# Which of the crystals of space group P6_3 has the wanted volume per atom

Which of 10 crystals of space group P6_3 has a volume per atom of 15.661 Å³, within 0.200 Å³? We calculate the volume per atom for one candidate at a time, using PBE in VASP 6.6.1.

We start from what is known. The following table lists the mean atomic mass of each candidate.

```
candidate  mean atomic mass (u)
LiAgSO4                    30.1
Ho3CdNiS7                  74.2
Dy3GaCoS7                  70.0
KAlSiO4                    22.6
RbAlSiO4                   29.2
SiGeO4                     27.5
RbInSiO4                   41.8
RbGaSiO4                   35.3
Dy3GaFeS7                  69.8
RbLiSO4                    26.9
```

Earlier results for crystals of space group P6_3 show that those with a higher mean atomic mass mostly have a larger volume per atom. We use this to guide the choice.

First in line is SiGeO4. The calculated volume per atom is 17.027 Å³.

Too high. To bring the value down, we move to a lower mean atomic mass. The next candidate is KAlSiO4 with 22.6 u, and it gives 14.989 Å³.

From the last two points, a straight line gives a mean atomic mass of about 24.2 u for the target. We pick RbLiSO4, whose mean atomic mass of 26.9 u is nearest, and obtain 15.692 Å³.

This crystal meets the target of 15.661 Å³. The search took three runs.